Using ABINIT with PBEsol, I went through 8 crystals that contain gallium one at a time to find one with a formation energy of -0.33 eV/atom, within 0.04 eV/atom.

Known mean atomic mass for all candidates:

| candidate | mean atomic mass (u) |
|---|---|
| GaIn3BiP3 (Pmm2) | 89.5 |
| Ga3AlN4 (Pm-3m) | 36.5 |
| AlGaCu2O4 (Pc) | 36.0 |
| GaIn2N3 (Cm) | 56.9 |
| Ga6AsN5 (P31m) | 46.9 |
| Al5Ga3N8 (Pm) | 28.5 |
| AlGaInSb3 (P3m1) | 96.1 |
| GaAgTe2 (I-42d) | 108.2 |

For crystals that contain gallium, previous results show the formation energy is mostly higher where the mean atomic mass is higher. We use this to pick the next candidate.

Candidate 1 is AlGaInSb3, with a formation energy of -0.09 eV/atom.

Too high. Going to a lower mean atomic mass, I picked GaIn3BiP3 (89.5 u), which gives -0.11 eV/atom.

The result is above the target, so the next candidate should have a lower mean atomic mass. GaIn2N3 has 56.9 u and comes out at -0.18 eV/atom.

That's too high, so next is a crystal with a lower mean atomic mass: Ga6AsN5, at 46.9 u. It gives -0.43 eV/atom.

Nothing found after four runs. The goal was -0.33 eV/atom, and the results point to a mean atomic mass somewhere between 46.9 u and 56.9 u. No candidate left to try sits in that range. The nearest value came from Ga6AsN5, with -0.43 eV/atom.